### Finding the strain along [001] under uniaxial stress that gives AlGaB2N4 (Cm) a target mean nearest-neighbour distance

Here we search for the strain along [001] under uniaxial stress that brings the mean nearest-neighbour distance of AlGaB2N4 (Cm) to 1.657 Å within 0.001 Å, using PBEsol in VASP. Our choice is restricted to -3, -1.5, 0, +1.5 and +3 %, because these are the only settings at which a run can be done.

The first run, at 0 %, gives 1.666 Å. The current value is too high, and since stretching a crystal usually moves its atoms apart, we choose -1.5 % for the next run. It yields 1.662 Å. Fitting a straight line through the last two results gives about -3.4 %. The next run is at -3 %, as close as we can get, and it gives 1.658 Å. Since this lies within the tolerance, we stop here.